The task is to find the strain along [001] under uniaxial stress at which SiGeO4 (P2_1/c) has a volume per atom of 8.547 Å³, within 0.004 Å³. Calculations with r2SCAN in VASP 6.6.1 provide the answer. Only the settings 0, +0.75, +1.5 and +2.25 % are available for runs.

You start at +2.25 % and obtain 8.635 Å³. The current value is too high. From physics we know that stretching a crystal usually gives it more volume, so +1.5 % is the sensible next choice. It yields 8.605 Å³.

From a linear estimate, the target lies at about +0.05 %. You run the nearest setting, 0 %, which gives 8.545 Å³. With this result the search is complete.